# Determination of the biaxial strain in the (001) plane at which GeSnO4 (P2_1/c) attains a given volume per atom

At what biaxial strain in the (001) plane does the volume per atom of GeSnO4 (P2_1/c) come to 9.783 Å³? A result within 0.020 Å³ is accepted, and each run is made with PBEsol in the unnamed code. Calculations can be carried out at the following settings only: -1.6, -0.8, 0, +0.8 and +1.6 %.

A first run is made at 0 %, and a value of 9.885 Å³ is obtained.
The next setting is fixed by the observation that stretching a crystal usually gives it more volume. As the present value is too high, the run is made at -0.8 %. It gives 9.787 Å³.
The target of 9.783 Å³ is thus met at -0.8 %, where 9.787 Å³ is obtained. In all, two runs were needed.